For BP (zinc blende), the share of P replaced by N is varied until the volume per atom reaches 8.0 Å³ within 0.3 Å³. Each run is a PBEsol calculation in Quantum ESPRESSO 7.5. At present, the runs are limited to 0, 25, 50, 75 and 100 %.

A first calculation at 100 % yields 5.9 Å³. A first run at the edge of the range gave a value that was too low. Because settings remain on one side only, 75 % is tried next. It gives 7.3 Å³. The change went the right way and fell short, so the search continues to 25 %, where the result is 10.0 Å³. The target lies between the results at 25 % and 75 %, so the next run is at 50 %, between the two. It gives 8.6 Å³. No setting meets the tolerance. The target of 8.0 Å³ lies between the results for 50 % and 75 %, which are neighbouring settings, but neither is close enough. The closer one is 50 %, with 8.6 Å³. A straight line between the two results reaches the target at about 62 %.